Search among films that contain indium for a given surface energy

Target: a surface energy of 0.793 J/m², within 0.030 J/m². Candidates: 10 films that contain indium. Method: MACE-MPA-0 in MACE 0.3.16, one candidate at a time.

Earlier calculations provide the mean nearest-neighbour distance for all candidates, as listed here.

| candidate | crystal structure | film | mean nearest-neighbour distance (Å) |
|---|---|---|---|
| LaZn2InAs(100) | P4/nmm | 4.7 Å | 2.783 |
| GaInO3(11-20) | R3c | 5.3 Å | 1.975 |
| In2Ni3Au(100) | I4mm | 5.8 Å | 2.523 |
| GaInP2(100) | Pmn2_1 | 6.0 Å | 2.396 |
| AlIn2Cu3O6(100) | C2/m | 21.1 Å | 1.907 |
| InAu3Sb2(110) | I4/mmm | 5.6 Å | 2.779 |
| ZnIn2Se4(101) | I-42m | 10.5 Å | 2.508 |
| Sc2In(11-20) | P6_3/mmc | 5.0 Å | 3.024 |
| AlGaInSb3(11-20) | P3m1 | 4.4 Å | 2.679 |
| In3Ni2(10-10) | P-3m1 | 7.7 Å | 2.603 |

For films that contain indium, earlier results link the two properties. Those with a larger mean nearest-neighbour distance mostly have a lower surface energy. The next candidate is chosen on this basis.

Candidate 1 is In3Ni2(10-10), with a result of 1.061 J/m².

Too high. We pick a candidate with a larger mean nearest-neighbour distance, InAu3Sb2(110) (2.779 Å). The result is 0.362 J/m².

A linear estimate from the last two results gives a mean nearest-neighbour distance of about 2.670 Å. The closest remaining candidate is AlGaInSb3(11-20), at 2.679 Å. The result is 0.371 J/m².

The search ends without a match. Based on the results so far and the search rule, the wanted crystal should have a mean nearest-neighbour distance between 2.603 Å and 2.679 Å. No untried candidate has a mean nearest-neighbour distance in that range. The closest result was for In3Ni2(10-10), with 1.061 J/m².